## How I picked one of the films that contain aluminium for its electron affinity

Which of 14 films that contain aluminium has an electron affinity of 2.711 eV, within 0.050 eV? I worked through them one at a time with PBE+D3 calculations in SIESTA 5.4.2. For the structures I used PBE relaxations done in advance, with a different method from the one used here.

For each candidate, the band gap is known from earlier calculations and is shown below.

| candidate | crystal structure | film | band gap (eV) |
|---|---|---|---|
| AlGa3Sb2As2(11-20) | P3m1 | 8.4 Å | 1.131 |
| Al5As4P(11-20) | R3m | 4.0 Å | 2.063 |
| AlCuNCl(11-20) | P3m1 | 9.7 Å | 1.443 |
| Al2Ga2InSb5(11-20) | R3m | 4.5 Å | 1.259 |
| AlInP2(11-20) | R3m | 6.1 Å | 0.622 |
| Al3As2P(11-20) | P3m1 | 4.0 Å | 2.102 |
| AlInCdO4(11-20) | R3m | 8.4 Å | 1.093 |
| AlGaInAs3(010) | Cm | 8.3 Å | 1.333 |
| Al2InN3(11-20) | P3m1 | 6.5 Å | 1.280 |
| AlIn4P5(100) | Imm2 | 8.3 Å | 1.470 |
| Al2In3SbAs4(11-20) | R3m | 8.6 Å | 1.091 |
| AlIn4As4P(11-20) | R3m | 6.4 Å | 0.619 |
| AlN(11-20) | wurtzite | 9.4 Å | 3.042 |
| AlInAs2(11-20) | R3m | 8.4 Å | 1.317 |

For films that contain aluminium, earlier results show that those with a larger band gap mostly have a smaller electron affinity, so I used that to guide the choice.

For AlIn4P5(100), my first candidate, the electron affinity is 3.808 eV. Since the value is too high, the next choice is AlN(11-20), whose band gap is larger at 3.042 eV. The result is 2.744 eV. So this crystal is the answer, after two runs.